We search for the share of Se replaced by S that brings the lattice parameter a of TlSe (I4/mcm) to 7.949 Å within 0.010 Å, using r2SCAN in the unnamed code. The setup permits calculations at 0, 25, 50, 75 and 100 % and at no other settings.

The first run, at 100 %, gives 7.876 Å.

Because the first run sits at an end of the range and falls short, the search continues on the one remaining side. Setting 50 % follows and yields 8.024 Å.

From the last two runs, a linear estimate gives about 75 %. The closest setting is 75 %, and it gives 7.953 Å.

That meets the target of 7.949 Å within the tolerance, and the search stops.